At which biaxial strain in the (001) plane does the maximum zone-centre phonon frequency without LO shift of B2SbAs (P-4m2) reach 659.1 cm⁻¹, within 2.0 cm⁻¹? Calculations with PET-MAD-S 1.6 in UPET 0.3.1 answer the question. Calculations are available only at 0, +1.2, +2.4 and +3.6 %.

The first run, at +2.4 %, gives 672.0 cm⁻¹.

Too high so far. A second run at +1.2 % is needed to see which way to go, and it gives 684.2 cm⁻¹.

Drawing a straight line through the last two results puts the target near +3.7 %. The run is made at +3.6 %, the nearest available setting, and gives 658.6 cm⁻¹.

That is close enough to the target of 659.1 cm⁻¹, and the search stops here.